At which pressure does the volume per atom of GeO (P4/nmm) come to 13.78 Å³? We accept results within 0.03 Å³. The calculations use rev-vdW-DF2 in VASP 6.6.1. Only the following settings are possible for the runs: 0, 0.5, 1 and 1.5 GPa.

At 0 GPa, the first run gives 14.26 Å³. It is known that pressure lowers the volume per atom. The current value is too high, so the next setting was 0.5 GPa. This run gave 14.09 Å³. A linear estimate from the last two runs gives about 1.41 GPa. The closest setting we have is 1.5 GPa. The run there gives 13.76 Å³. This is within the tolerance, and the search is finished.

The next table shows every run in the order it was done.

```
pressure (GPa)  volume per atom (Å³)
0                              14.26
0.5                            14.09
1.5                            13.76
```